Among 10 crystals that contain nickel, the one with a net spin moment per atom of 1.094 μB, within 0.040 μB, is sought. The net spin moment per atom is calculated for one candidate at a time, with PBEsol in VASP.

For each candidate, mean nearest-neighbour distance has already been calculated. The results are given in the table.

| candidate | structure | mean nearest-neighbour distance (Å) |
|---|---|---|
| SrNiWPbO6 | F-43m | 2.1038 |
| NdNi2Si2 | I4/mmm | 2.4521 |
| Ni6Pt | C2/m | 2.4479 |
| ZnFeNi2 | Pmmm | 2.4758 |
| FeCo3Ni3Pt | C2/m | 2.5046 |
| Mn2Cd3Ni | P4/mmm | 2.7699 |
| VNiSiGe | Pmn2_1 | 2.4130 |
| Sr2NiWO6 | Fm-3m | 2.0981 |
| Fe2CoNi2Pt3 | Cmmm | 2.5563 |
| Fe2NiB | Pnma | 2.0368 |

Among crystals that contain nickel, a larger mean nearest-neighbour distance has mostly been found together with a larger net spin moment per atom. The choice of candidates is guided by this. First, Ni6Pt is calculated. The result is 0.579 μB. This is too low. So a crystal with a larger mean nearest-neighbour distance is taken next: Mn2Cd3Ni, with 2.7699 Å. It gives 1.121 μB. This crystal is accordingly the one looked for, and no further crystals are examined.